In this example, runs with AM05 in VASP are made at different settings of pressure until the density of PtRu (WC type) lies within 0.020 g/cm³ of 17.855 g/cm³. Runs can be carried out at 0, 2, 4, 6 and 8 GPa, and at no other setting.

We begin at 0 GPa, which yields 17.440 g/cm³. The value so far is too low. Since pressure raises the density, the next setting is 4 GPa, which gives 17.654 g/cm³.

The last two results, joined by a straight line, meet the target at about 7.8 GPa. At 8 GPa, the available setting closest to this, the result is 17.857 g/cm³. This meets the target of 17.855 g/cm³ within the tolerance. The search is complete.